## Adjusting pressure to reach a set volume per atom for NbN (rock salt)

Question: at which pressure does the volume per atom of NbN (rock salt) reach 10.79 Å³, within 0.02 Å³? Answered by calculations with r2SCAN in the unnamed plane-wave code. Runs can be set up at -2, -1, 0, 1.8, 4.2, 18, 30, 45 and 60 GPa. Intermediate settings are not possible.

At 0 GPa the first run gives 10.73 Å³. The value is too low. Pressure lowers the volume per atom, so the search moves to -1 GPa, which gives 10.76 Å³.

Straight-line estimate: -2.0 GPa. Next run at the nearest available setting, -2 GPa. Result 10.80 Å³. That meets the target 10.79 Å³ within tolerance. Search stopped after three runs.